### A target ionisation energy among single layers

Which of 12 single layers reaches an ionisation energy of 6.8 eV, within 0.1 eV, is settled by calculation. With PBE+D3(BJ) in Quantum ESPRESSO 7.5, the candidates are treated one at a time.

The following table gives, for each candidate, the band gap obtained in earlier calculations.

```
candidate   band gap (eV)
AlClO                5.85
Li4I2O               4.49
BiSbBr6              2.57
CaCdCl4              4.10
BAs                  0.75
ZnCdBr2Cl2           3.52
LiBrO4               3.20
CdGeCl6              2.59
CaBiS2F              0.79
In2S3                1.09
Tl2O                 0.96
LiGaCl4              3.31
```

Earlier results for single layers show that those with a larger band gap mostly have a higher ionisation energy. This guides the choice of the next candidate.

1. We begin with BAs and obtain 4.9 eV.
2. To bring the value up, we move to a larger band gap and take LiGaCl4, at 3.31 eV. The calculation gives 7.8 eV.
3. The two latest results, taken on a straight line, point to a band gap of roughly 2.43 eV. We choose BiSbBr6, whose band gap of 2.57 eV is the nearest remaining, and obtain 6.8 eV.

With this, the crystal that matches the target of 6.8 eV has been found.